Search over biaxial strain in the (001) plane for a target band gap of Ga2AsCl (Pmn2_1)

The target was a band gap of 1.570 eV, within 0.020 eV, for Ga2AsCl (Pmn2_1), to be reached by choosing the biaxial strain in the (001) plane. The calculations were done with HSE06@PBE in GPAW. The structures used here had first been relaxed with PBEsol. Runs were possible only at -2, -1, 0, +1 and +2 %.

The first calculation was done at +2 % and gave 1.267 eV.

Because the first run had already used an extreme setting and its value was too low, the search could only move in one direction. The next run used +1 %, which gave 1.364 eV.

A linear estimate from the last two runs put the target at about −1.1 %, so the next run was at −1 %, the closest setting available. It gave 1.569 eV.

The result matched the target of 1.570 eV within the tolerance, and no further runs were made.